The task was to find the biaxial strain in the (001) plane at which the minimum optical phonon frequency of AlNi (CsCl type) reached 296.00 cm⁻¹, within 0.50 cm⁻¹. This was answered with calculations using PBEsol in VASP. Calculations were possible only at -1.5, -0.75, +0.75 and +1.5 %, so the search was restricted to these settings.

At -1.5 %, the first calculation gave 305.60 cm⁻¹. The opening run sat at one end of the range of settings, and its result was too high. That left settings on one side only, and the run at +0.75 % that followed gave 300.12 cm⁻¹. Since the last step had not gone far enough, the next run was at +1.5 %. The result was 295.73 cm⁻¹. That result was close enough to 296.00 cm⁻¹, so the search stopped after three runs. An interpolation between the runs gave about +1.454 % as the setting for exactly 296.00 cm⁻¹.